The target is a lattice parameter a of 6.55 Å, within 0.07 Å. There are 10 crystals with the zinc-blende structure to choose from. Each is calculated in turn with r2SCAN in the unnamed plane-wave code.

The following table lists the candidates with their mean atomic mass, known beforehand.

```
candidate  mean atomic mass (u)
CdSe                         96
SrO                          52
InSb                        118
CdTe                        120
InN                          64
GaSb                         96
AlN                          20
HgS                         116
BeS                          21
CdS                          72
```

Earlier results for crystals with the zinc-blende structure show a trend. Those with a higher mean atomic mass mostly have a larger lattice parameter a. We use this to guide the choice.

The first candidate is GaSb. Its lattice parameter a comes out at 6.13 Å.

The value falls short of the target. InSb, whose mean atomic mass is higher at 118 u, is calculated next. It gives 6.56 Å.

This is the crystal we were looking for. No more candidates are needed.